The aim is to find, among 10 crystals that contain oxygen, one with a density of 6.73 g/cm³ (tolerance 0.20 g/cm³). Each candidate is calculated in turn with MACE-MPA-0 in MACE. Known beforehand for each candidate is its mean atomic mass:

| candidate | structure | mean atomic mass (u) |
|---|---|---|
| La2VCuO6 | P4/mmm | 48.8 |
| Zn4Ge3SnO12 | Cm | 39.5 |
| ZrHfO4 | R-3m | 55.6 |
| AlCuC2O6 | R-3 | 21.1 |
| Hf3WO8 | Pmmm | 70.6 |
| ZrTeO | P2_13 | 78.3 |
| WO3 | Cmcm | 58.0 |
| FeRuPb2O6 | Fm-3m | 66.7 |
| HfHgO3 | R32 | 85.4 |
| TiNbO4 | I-4m2 | 34.1 |

Earlier results for crystals that contain oxygen show that those with a higher mean atomic mass mostly have a higher density. That guides the choice here.

FeRuPb2O6 first: 8.72 g/cm³. Too high. Moving to a lower mean atomic mass, I ran La2VCuO6 (mean atomic mass 48.8 u) and got 6.71 g/cm³. This crystal meets the target within the tolerance. Total: two runs.